Which of 8 crystals that contain phosphorus has a bulk modulus of 20 GPa, within 4 GPa? The candidates were calculated one at a time with PET-MAD-S 1.6 in UPET to answer this.

Known from earlier work, the volume per atom of each candidate appears in the table below.

```
candidate     structure  volume per atom (Å³)
Al3Ga3AsP5           Cm                  20.8
Mo2SiP            P-6m2                  14.6
RbK3ZnP2            R3m                  35.2
Zn2Sn2SbAsP2         P1                  25.3
AlB2AsP2           P3m1                  15.1
CaZn2BiP           Pmmm                  23.4
Ta4NbP5           P-6m2                  15.8
Sc2PBr2Cl          Pmmm                  24.8
```

Among crystals that contain phosphorus, a larger volume per atom has mostly gone along with a lower bulk modulus in earlier results, which served as a guide in this search.

1. Starting with Sc2PBr2Cl, the calculation yields 63 GPa.
2. Since the result lies above the target, the next candidate has a larger volume per atom. It is Zn2Sn2SbAsP2, at 25.3 Å³, and it gives 59 GPa.
3. The value is too high, which points to a crystal with a larger volume per atom, and RbK3ZnP2, whose volume per atom is 35.2 Å³, yields 18 GPa.

That matches 20 GPa within the tolerance, so this crystal is the one being looked for.